## Locating the thickness of a hydrogen-capped film with (110) faces at which SiC (zinc blende) attains a given electron affinity

We sought the thickness of a hydrogen-capped film with (110) faces at which the electron affinity of SiC (zinc blende) reaches 3.37 eV to within 0.03 eV, using rVV10 calculations in Quantum ESPRESSO. Structural relaxation had been performed separately, using PBEsol, before the properties were calculated. Runs are available at 6.2, 9.2, 12.3 and 15.4 Å and at no other settings.

At 12.3 Å, the initial run gave a value of 3.25 eV. The value is too low, and one point alone does not indicate the direction of the trend. A second run at 9.2 Å gave 3.07 eV. The value departed further from the target, so the search was reversed and a calculation at 15.4 Å gave 3.36 eV. With this value inside the tolerance, the search was concluded.